We look for the pressure at which Nb3Ru4Mo (Pmmm) has a density of states near the Fermi level of 1.069 states/eV per atom. A deviation of up to 0.006 states/eV per atom is accepted. Each run is an r2SCAN calculation with VASP 6.6.1. The list of possible settings is fixed: 0, 5, 10 and 20 GPa. Runs at other settings are not possible.

At 10 GPa, the first calculation gives 1.090 states/eV per atom.

The result lies above the target. A second run at 20 GPa should show the direction. It gives 1.165 states/eV per atom.

Drawing a straight line through the last two results gives about 7.2 GPa. The next run is at 5 GPa, the nearest option. The result is 1.065 states/eV per atom.

That is within the tolerance of the target. The search ends here.